The in-plane stress of GaIn4CuS8 (F-43m) depends on the biaxial strain in the (111) plane. Which biaxial strain in the (111) plane gives 1.29 GPa, within 0.30 GPa? PBE calculations in VASP 6.6.1 are used to find out. Runs are available only at -2, -1, +1 and +2 %.

Run 1 at -1 % gives -1.37 GPa. The value so far is too low. Since more stretching needs more tensile stress, the next setting is +1 %. It gives 1.27 GPa. This meets the target of 1.29 GPa. No further runs.